Sought is the biaxial strain in the (001) plane at which TiN (rock salt) has a volume per atom of 9.40 Å³ (within 0.02 Å³). Calculations with PET-OMAD-S in UPET are used for this. Runs can be performed at the following settings only: -0.75, 0, +0.75 and +1.5 %.

The search is started at 0 %, where 9.28 Å³ results. Because stretching a crystal usually gives it more volume, a value that is too low indicates on which side the next setting should lie. The setting +1.5 % was taken and yielded 9.50 Å³. The last two runs are joined by a straight line, which meets the target at about +0.82 %. The nearest setting, +0.75 %, gives 9.39 Å³. This result is accepted, as it falls within the tolerance of the target. The search required three runs.